## Finding the biaxial strain in the (100) plane that gives InAlSb2 (Pmn2_1) a desired mean nearest-neighbour distance

This section seeks the biaxial strain in the (100) plane at which InAlSb2 (Pmn2_1) attains a mean nearest-neighbour distance of 2.751 Å, to within 0.002 Å, using SevenNet-l3i5 as implemented in SevenNet. Calculations are available only at -1.5, -0.75, 0, +0.75 and +1.5 %, so the answer can be given only in terms of these settings.

At 0 %, the initial run produces 2.737 Å. The present value is too low. Given that stretching a crystal usually moves its atoms apart, the appropriate step is towards +0.75 %, and the run at that setting returned 2.744 Å.

Drawing a straight line through the two most recent runs places the target at roughly +1.50 %, so the next run is made at the nearest available setting, +1.5 %, and gives 2.752 Å. This falls within the tolerance around the target of 2.751 Å, so the search closes after three runs.